Which of 10 crystals of space group Cm has a maximum zone-centre phonon frequency without LO shift of 581.91 cm⁻¹, within 20.00 cm⁻¹? To answer this, candidates are calculated one after another using PET-OMat-S in UPET.

Each candidate's mean atomic mass is known beforehand and is given in the table below.

| candidate | mean atomic mass (u) |
|---|---|
| Si4Ge7Pb3 | 88.7 |
| Ga2BSbAs2 | 70.3 |
| Ta3Si3C5 | 62.5 |
| Ni8Si5Ge3 | 51.7 |
| Ti2Nb3MoN6 | 46.2 |
| NbPdW2Si5 | 78.6 |
| GaGe2SbTe5 | 108.3 |
| Ge5C3 | 49.9 |
| In4SbP3 | 84.2 |
| YSc2AlN4 | 32.7 |

For crystals of space group Cm, previous results indicate that the maximum zone-centre phonon frequency without LO shift is mostly lower where the mean atomic mass is higher, and the search makes use of this.

1. A first calculation, for Ge5C3, returns 923.21 cm⁻¹.
2. This is too high, so a crystal with a higher mean atomic mass comes next: In4SbP3, whose mean atomic mass is 84.2 u. It gives 303.52 cm⁻¹.
3. A straight line through the two most recent results gives an estimated mean atomic mass of 68.8 u for the target. Ga2BSbAs2, whose mean atomic mass of 70.3 u is the nearest available, gives 572.25 cm⁻¹.

This is the crystal that was sought, and the search ends here.